## Exercise: the band gap of YSc2In2N5 (C2/m) as a function of the share of In replaced by Al

The task in this exercise is to find the share of In replaced by Al that brings the band gap of YSc2In2N5 (C2/m) to 1.05 eV, to within 0.04 eV, using LDA as implemented in SIESTA. These values were computed on structures relaxed beforehand with r2SCAN. Calculations are available only at the following settings: 0, 25, 50, 75 and 100 %.

We begin at 50 % and obtain 0.97 eV. One run cannot show whether to increase or decrease the setting, and the value is too low. At 0 % we obtain 1.33 eV. With the target between the values for 0 % and 50 %, we choose 25 % in between and find 1.15 eV. Since 25 % and 50 % are neighbours and their results straddle 1.05 eV without either falling within the tolerance, no available setting fits. The best we can do is 50 %, at 0.97 eV. Drawing a straight line between the two results, the target is reached at about 39 %.